### Locating a target minimum direct gap among crystals that contain germanium

Here the task is to find, among 11 crystals that contain germanium, a crystal with a minimum direct gap of 3.7 eV, within 0.1 eV. The minimum direct gap is calculated in the unnamed plane-wave code with PBE+D3(BJ), candidate by candidate.

The volume per atom of every candidate is known from previous calculations and is collected in the following table.

\begin{tabular}{lrr}
\hline
candidate & structure & volume per atom (Å³) \\
\hline
Ga4GeO8 & C2/m & 11.117 \\
Ge2SnSe3S3 & P31m & 22.017 \\
Ga4GeS8 & C2/m & 20.764 \\
SiGePb2N4 & P3m1 & 15.771 \\
Si3GeO8 & C2/m & 8.299 \\
GeSn2Se6 & P-31m & 24.648 \\
GeP & C2/m & 19.709 \\
GeSiC2 & P-6m2 & 14.496 \\
Hf3GeO8 & C2/m & 11.894 \\
LiGeH3O3 & Pna2\_1 & 10.033 \\
PbGeO3 & Cmcm & 12.407 \\
\hline
\end{tabular}

For crystals that contain germanium, previous results indicate that the minimum direct gap is mostly smaller where the volume per atom is larger. The search uses this to select candidates.

For SiGePb2N4, the first candidate, the calculated minimum direct gap is 1.5 eV. The result is too low. The next candidate therefore has a smaller volume per atom: Si3GeO8, at 8.299 Å³, which gives 3.8 eV. The value matches 3.7 eV within the tolerance, so this is the crystal sought.